## A search over the share of Rh replaced by Ni for the volume per atom of Rh3Te4 (C2/m)

The volume per atom of Rh3Te4 (C2/m) depends on the share of Rh replaced by Ni, and the task is to find the setting at which it equals 20.058 Å³ within 0.100 Å³. All calculations use PBEsol in SIESTA 5.4.2. For this question, the available settings are 0, 33.3, 66.7 and 100 %. Runs at any setting in between cannot be made.

As a starting point, a run at 33.3 % yields 21.460 Å³.

The result so far is too high, but with only one point the direction of change is not yet known. A second run at 0 % gives 22.029 Å³.

The result moved away from the target rather than towards it. A run on the other side, at 100 %, gives 20.032 Å³.

The value now agrees with the target of 20.058 Å³ within the tolerance, and the search is complete after three runs.

The table below lists all of the runs described above, in the order in which they were carried out.

| share replaced (%) | volume per atom (Å³) |
|---|---|
| 33.3 | 21.460 |
| 0 | 22.029 |
| 100 | 20.032 |